## Adjusting pressure to obtain a given volume per atom for MgCdS2 (R-3m)

Using UPET 0.3.1 with PET-OMAD-S, I determine at which pressure the volume per atom of MgCdS2 (R-3m) is 16.52 Å³, to within 0.10 Å³. My calculations are restricted to the settings 0, 4, 8 and 12 GPa, so I cannot evaluate any value in between.

I begin with a run at 0 GPa and obtain 18.61 Å³. The result so far is too high. Since pressure lowers the volume per atom, I move to 4 GPa, which gives 17.75 Å³. From a straight line through the last two results, I expect the target near 9.7 GPa. At 8 GPa, the nearest setting I can use, the result is 17.08 Å³. A straight line through the last two runs reaches the target at about 11.3 GPa. The nearest available setting is 12 GPa, which gives 16.52 Å³. That meets the target of 16.52 Å³ within the tolerance, and the search ends after four runs.

The table below lists all runs described above, in the order in which I made them.

```
pressure (GPa)  volume per atom (Å³)
0                              18.61
4                              17.75
8                              17.08
12                             16.52
```